Tuning the volume per atom of HfTi2CN2 (Imm2) by strain along [100] under uniaxial stress

The aim is the strain along [100] under uniaxial stress that brings the volume per atom of HfTi2CN2 (Imm2) to 10.345 Å³ within 0.006 Å³. The calculations use PBEsol in VASP. Calculations are available only at -1, -0.5, 0, +0.5 and +1 %.

We begin at 0 %, which gives 10.287 Å³. It is known that stretching a crystal usually gives it more volume. As the result was too low, the search moved to +0.5 % and obtained 10.316 Å³. A straight line through the two most recent points meets the target near +1.00 %. The run at +1 %, the nearest possible setting, yields 10.345 Å³. The target of 10.345 Å³ is thus met within the tolerance, and the search stops here.